Target: a density of 6.61 g/cm³ for Ti3Nb2N5 (Immm), within 0.01 g/cm³, set by biaxial strain in the (001) plane. Runs use PBEsol in Quantum ESPRESSO. The choice of setting is restricted to -1, 0, +1 and +2 %.

First run: 0 %, with 6.77 g/cm³.
The current value is too high. It is known that stretching a crystal usually lowers its density, so the search moves to +2 % and obtains 6.61 g/cm³.
The result is within the tolerance, so the search stops here, after two runs.